Search among crystals of space group Cmmm for a target Fermi velocity

The question was which of 14 crystals of space group Cmmm has a Fermi velocity of 7.672 ×10⁵ m/s, within 0.200 ×10⁵ m/s. We calculated the Fermi velocity for one candidate at a time with PBEsol in VASP. Earlier calculations had given the volume per atom for every candidate, as shown in the following table.

| candidate | volume per atom (Å³) |
|---|---|
| FeRu | 12.6 |
| AuRh3 | 14.3 |
| TiVSi2 | 13.4 |
| CoRu | 12.3 |
| AgBi3 | 27.4 |
| Nb3Pd | 16.6 |
| MnZn3 | 13.3 |
| FePd3 | 14.0 |
| Ag3Ru | 15.9 |
| Ni3Pt | 11.7 |
| AgRu3 | 14.0 |
| Ti2SiO | 13.5 |
| FePt3 | 14.3 |
| NiIr | 12.8 |

For crystals of space group Cmmm, earlier results indicated that the Fermi velocity is mostly higher where the volume per atom is larger. The choice was guided by this.

1. The first candidate was FePt3, and its Fermi velocity came out as 3.698 ×10⁵ m/s.
2. Too low. The next candidate, AgBi3, had a larger volume per atom of 27.4 Å³ and came out at 8.112 ×10⁵ m/s.
3. Since the result was too high, we chose Nb3Pd, with a smaller volume per atom (16.6 Å³). Its result was 4.631 ×10⁵ m/s.

After three runs, the search was stopped. The earlier results and the search rule pointed to a volume per atom between 16.6 Å³ and 27.4 Å³ for a target of 7.672 ×10⁵ m/s. No untried candidate lay in that interval, and the nearest value found was 8.112 ×10⁵ m/s, for AgBi3.